Finding the strain along [100] under uniaxial stress that gives Ta5NbC6 (C2/m) the wanted density

The target is a density of 13.193 g/cm³ for Ta5NbC6 (C2/m), within 0.008 g/cm³, and the setting to be found is the strain along [100] under uniaxial stress. All runs use r2SCAN in GPAW. Only the settings -0.8, 0, +0.8 and +1.6 % can be used for the calculations.

We start at 0 %, which gives 13.296 g/cm³.

So far the result is too high. It is known that stretching a crystal usually lowers its density, and this points to +0.8 % as the next setting. That run gives 13.242 g/cm³.

A straight line through the last two runs reaches the target at about +1.53 %. The nearest available setting is +1.6 %, which gives 13.189 g/cm³.

With this result inside the tolerance, the search for 13.193 g/cm³ is complete after three runs.

For reference, all runs are collected in the following table in the order they were made.

| strain (%) | density (g/cm³) |
|---|---|
| 0 | 13.296 |
| 0.8 | 13.242 |
| 1.6 | 13.189 |